Question: at what pressure is the mean nearest-neighbour distance of CoSi2 (fluorite) equal to 2.303 Å, within 0.003 Å? Method: PET-OMat-S calculations with UPET. Only the settings 0, 5, 10 and 15 GPa are available for runs.

We start at 0 GPa and get 2.320 Å. So far the result is too high. We know that pressure usually brings the atoms closer together, so we move to 10 GPa and get 2.287 Å. A straight line through the last two runs reaches the target at about 5.2 GPa. The nearest available setting is 5 GPa, which gives 2.303 Å. That is close enough to the target of 2.303 Å, and we are done after three runs.

The runs described above appear below in the same order as they were made.

\begin{tabular}{lr}
\hline
pressure (GPa) & mean nearest-neighbour distance (Å) \\
\hline
0 & 2.320 \\
10 & 2.287 \\
5 & 2.303 \\
\hline
\end{tabular}